Finding a target minimum direct gap among crystals that contain sulfur

It is to be determined which of 9 crystals that contain sulfur reaches a minimum direct gap of 3.69 eV, with a tolerance of 0.10 eV. The calculations are run one candidate at a time in VASP, with HSEsol. Prior to these calculations, the structures were relaxed with PBEsol. For each candidate, the mean atomic mass is known beforehand. These values are listed here.

| candidate | mean atomic mass (u) |
|---|---|
| Mg2SeS (P-4m2) | 39.9 |
| Zr2HfTiS8 (C222) | 55.4 |
| SnSO (P2_13) | 55.6 |
| Pb6Te3SeS2 (P31m) | 147.4 |
| Cd5TeSe2S2 (I-4m2) | 91.2 |
| Sc2SO2 (P6_3/mmc) | 30.8 |
| Ge5Te2Se2S (Cm) | 80.8 |
| KYSO (Pmm2) | 44.0 |
| Zn2SeS (R3m) | 60.4 |

Earlier results for crystals that contain sulfur show that those with a higher mean atomic mass mostly have a smaller minimum direct gap. This was used to guide the choice of candidates. A first calculation for KYSO yields 2.55 eV. The result is below the target. Sc2SO2, whose mean atomic mass is lower (30.8 u), is calculated next, and 3.72 eV is obtained. Since the result lies within the tolerance of the target, the search among the crystals is ended here, after two runs.